### Determination of the biaxial strain in the (001) plane at which FeCo3 (Cmmm) reaches a target strain normal to the plane

This search determines the biaxial strain in the (001) plane that brings the strain normal to the plane of FeCo3 (Cmmm) to 2.00 %, within 0.20 %. Calculations use MACE-MPA-0 and are performed in MACE. Runs are available only at the following settings: -2.4, -1.2, +1.2 and +2.4 %.

Run 1, at -1.2 %: 0.93 %. The current result is too low. It is known that a crystal that is stretched in a plane usually gets thinner across it. Accordingly, -2.4 % is chosen next. Result: 2.03 %.

This meets the target: at -2.4 % the value is 2.03 %. The search used two runs. Interpolation between the runs gives exactly 2.00 % at about -2.37 %.